Suppose we want a crystal with a Young's modulus of 54.4 GPa, give or take 6.0 GPa, among 15 crystals of space group Amm2. We calculate the Young's modulus of the candidates one by one with SevenNet-l3i5, using SevenNet. We begin with what earlier calculations tell us: the volume per atom of every candidate, shown in the table below.

```
candidate,volume per atom (Å³)
Zr2HfAl3Ni3,15.940
TiCoSi4,13.326
MnFeNi9Pt,11.349
Ni4Pt2Si3,12.889
Ge7C,20.748
ZrHf3N2,15.757
Ta2MoCN2,11.499
Zn3GaNi3Sb,14.095
RuWO5,13.529
Mn3Ni3Sn2,13.706
KB3C5,14.132
B4BiP3,13.665
Cr3Fe3Ge2,11.964
Al4SbP3,22.861
Cu5AgSb2,16.094
```

To choose among the candidates, we relied on a trend seen in earlier results for crystals of space group Amm2: a larger volume per atom mostly goes with a lower Young's modulus.

We begin the search with ZrHf3N2 and obtain a Young's modulus of 155.2 GPa.

This is too high, so we next take a crystal with a larger volume per atom: Ge7C, whose volume per atom is 20.748 Å³. It gives 52.4 GPa.

This crystal is therefore the one we set out to find, with 54.4 GPa as the target, and no further candidates needed checking.